Using GPAW with r2SCAN+D3(BJ), a series of runs for BP (zinc blende) was made to locate the thickness of a film with (110) faces that gives an ionisation energy of 5.74 eV to within 0.01 eV. For every crystal, the structure entering these calculations had first been relaxed with r2SCAN. Runs are restricted to 6.4, 11.2, 16 and 20.8 Å.

A value of 5.66 eV is obtained in the first run, at 20.8 Å. Here the opening run sat at a limit of the range and came out too low. The search therefore turns to the remaining side, where 16 Å gives 5.67 eV. Still short of the target, the search continues further on at 6.4 Å, where the result is 5.96 eV. Somewhere between 6.4 Å and 16 Å the target must be reached, and a run at 11.2 Å gives 5.74 eV. That is close enough to 5.74 eV, and the search concludes after four runs.

All runs described above are listed below in the order in which they were made.

```
thickness (Å)  ionisation energy (eV)
20.8                             5.66
16                               5.67
6.4                              5.96
11.2                             5.74
```